### Selecting among crystals that contain indium by volume per atom

One candidate at a time, SevenNet-l3i5+D3(BJ) calculations in SevenNet give the volume per atom of 12 crystals that contain indium, until one reaches 25.9 Å³ within 0.6 Å³. The known mean atomic mass of the candidates is as follows.

```
candidate      structure  mean atomic mass (u)
AlGa2In3Se4S2         Cm                    74
Mg2In2O5            C2/m                    40
NbInSi2O8          I-4m2                    33
YAl2InO6              R3                    35
AlGaInN3            Imm2                    42
Al2GaInO6             R3                    33
ScInN2              Imma                    47
AlInSbAs             R3m                    85
GaIn4N5              I-4                    60
AlGa2InO6          P-3m1                    38
ScAl2InN4           P2/m                    34
GaInSeS            P-6m2                    74
```

In crystals that contain indium, the volume per atom is mostly larger when the mean atomic mass is higher, as earlier results show. The search uses this trend to pick candidates.

The first candidate is ScAl2InN4, with a volume per atom of 10.0 Å³. Since the value is below the target, a crystal with a higher mean atomic mass is chosen next. This is AlGa2In3Se4S2, at 74 u, and it gives 26.0 Å³. This crystal is the one that was looked for, and the search ends after two runs.